Among 11 crystals that contain magnesium, a crystal with a volume per atom of 23.8 Å³, within 0.9 Å³, is sought. Each candidate is calculated in turn with r2SCAN using the unnamed plane-wave code.

Each candidate is listed below with its mean atomic mass, which is already known.

```
candidate            mean atomic mass (u)
RbMgBi (P4/nmm)                     106.3
Mg3Zn2CdO6 (P3m1)                    34.3
MgCd3Te2Se2 (P3m1)                   96.8
MgBe2As2 (P-3m1)                     38.4
MgO (CsCl type)                      20.2
Mg4Cd3O7 (C2/m)                      39.0
Mg5Cd2O7 (C2/m)                      32.7
MgZn4S5 (Imm2)                       44.6
MgNiCu (P3m1)                        48.8
MgHfAl2O6 (R3)                       35.3
MgZn2Hg2Te5 (I-4m2)                 119.4
```

As a guide, earlier data on crystals that contain magnesium show that the volume per atom is mostly larger for those whose mean atomic mass is higher.

The search starts with MgHfAl2O6, which gives 9.7 Å³. Since the value falls short of the target, a crystal with a higher mean atomic mass is chosen next. This is MgCd3Te2Se2, at 96.8 u, which gives 31.6 Å³. The result is too high. The next candidate, MgNiCu, has a lower mean atomic mass (48.8 u) and gives 13.2 Å³. Outcome of the screening: no match. Expected range of mean atomic mass, from the results and the search rule: 48.8 u to 96.8 u. Untried candidates in that range: none. Closest computed value: 31.6 Å³, for MgCd3Te2Se2.